We search 13 films that contain antimony for one with a minimum direct gap of 1.08 eV, allowing 0.03 eV either way. Each candidate is calculated on its own, with PBEsol in GPAW. From earlier calculations we already know the mean nearest-neighbour distance of each candidate. Here they are:

```
candidate         crystal structure                     film  mean nearest-neighbour distance (Å)
GaInSbAs(11-20)                 R3m                   10.8 Å                                2.542
ScPdSb(110)            half-Heusler                    4.4 Å                                2.577
GaBSb2(11-20)                   R3m                    8.0 Å                                2.344
AlIn4SbP4(100)                  I-4                    9.3 Å                                2.490
Al4SbAs2P(010)                   Cm                    8.1 Å                                2.425
Al2In3SbAs4(010)                 Cm                    4.3 Å                                2.510
Ga6SbAs5(10-10)                P31m                    6.1 Å                                2.458
GaInSb2(11-20)                 P3m1                    6.7 Å                                2.683
AlInSbP(11-20)                  R3m                   10.7 Å                                2.469
Ga3Sb2As(10-10)                   –  11 Å, As at the surface                                2.541
In3SbP2(010)                   Imm2                   19.4 Å                                2.581
B3BiSbAs(11-20)                P3m1                    3.7 Å                                2.094
Ge2BiSbTe5(010)                  Cm                   12.1 Å                                2.814
```

Earlier results for films that contain antimony show that those with a larger mean nearest-neighbour distance mostly have a smaller minimum direct gap. We use this to guide our choice.

1. Our first candidate, AlIn4SbP4(100), gives 1.02 eV.
2. Since the result is too low, the next candidate should have a smaller mean nearest-neighbour distance. We take Ga6SbAs5(10-10) (2.458 Å) and get 1.09 eV.

So this is the crystal we were looking for, and the search stops here after two runs.